This search aims to identify, among 11 crystals of space group I-4, one whose band gap equals 2.1 eV within 0.2 eV. The band gap of each candidate is computed individually with PBE0@PBE in GPAW. Prior to these calculations, the structures had been relaxed with PBEsol.

The following table lists the candidates with their previously known mean atomic mass.

```
candidate	mean atomic mass (u)
Li2AlInSe4	58.9
SrCaTaGaO6	47.4
AlIn4SbP4	73.2
AlGaIn2As4	78.3
SiSnS4	45.8
BNO4	14.8
Si4GeC5	24.5
AlGa4As5	68.0
Hf5SiN8	73.8
Mg2SiSnN4	31.4
AlBiO4	50.0
```

The choice of the next candidate is guided by earlier results for crystals of space group I-4, in which a higher mean atomic mass is mostly accompanied by a smaller band gap.

The first candidate is Si4GeC5, with a calculated band gap of 3.0 eV. Since the value exceeds the target, the next candidate should have a higher mean atomic mass. The calculation for Mg2SiSnN4, whose mean atomic mass is 31.4 u, gives 4.0 eV. Against the expected tendency, Mg2SiSnN4 takes the result further from the target. The mean atomic mass evidently does not determine the outcome alone, and the search goes on. To bring the result down, a candidate with a higher mean atomic mass is needed. The next calculation is for AlBiO4, with a mean atomic mass of 50.0 u, and gives 4.0 eV. As the value is too high, a candidate with a higher mean atomic mass is selected, namely AlGa4As5, with 68.0 u. Its result is 2.1 eV. This lies within the tolerance, and the crystal is accordingly the one being looked for.